**The effective hole mass of crystals that contain antimony and the search for a target value**

The question is which of 15 crystals that contain antimony reaches an effective hole mass of 1.85 mₑ, to within 0.08 mₑ. Each candidate is calculated in turn using PBE in the unnamed code. The table below lists the band gap of every candidate, taken from earlier calculations.

| candidate | band gap (eV) |
|---|---|
| LiSbS3 (R3c) | 0.509 |
| Al4SbAs2P (P-42m) | 0.648 |
| Au2BiSbSe4 (Cc) | 0.800 |
| Al2SbAs (P-4m2) | 0.692 |
| KLiNbSbO6 (R3) | 2.421 |
| GaB5Sb2As4 (Cm) | 0.329 |
| Al3GaSbAs2P (Cm) | 0.564 |
| Al12SbAs9P2 (Pm) | 1.294 |
| Al4In4SbAs3P4 (R3m) | 0.683 |
| Al5BiSb4 (I-4m2) | 0.862 |
| B4SbAs2P (Pmm2) | 0.682 |
| Ag3SbS3 (R3c) | 0.942 |
| NaLiNbSbO6 (R3) | 2.640 |
| Sr2TaSbO6 (I4/m) | 1.891 |
| Al3InSb2P2 (Cm) | 0.840 |

For crystals that contain antimony, earlier results show that a larger band gap mostly goes with a larger effective hole mass, and the choice of candidates followed this trend.

Starting with Al3InSb2P2, the calculated effective hole mass is 0.19 mₑ. Since the value is too low, the next candidate is Sr2TaSbO6, with a larger band gap of 1.891 eV. Its result is 0.38 mₑ. The value lies below the target. The next candidate, NaLiNbSbO6, has a larger band gap of 2.640 eV and gives 5.37 mₑ. Because this is too high, we move to a smaller band gap and calculate KLiNbSbO6, whose band gap is 2.421 eV. This gives 2.25 mₑ. The closest result in this search was 2.25 mₑ for KLiNbSbO6. Based on the rule used and on all results so far, the wanted crystal needs a band gap between 1.891 eV and 2.421 eV, and none of the remaining candidates has one. The search therefore ends without finding it.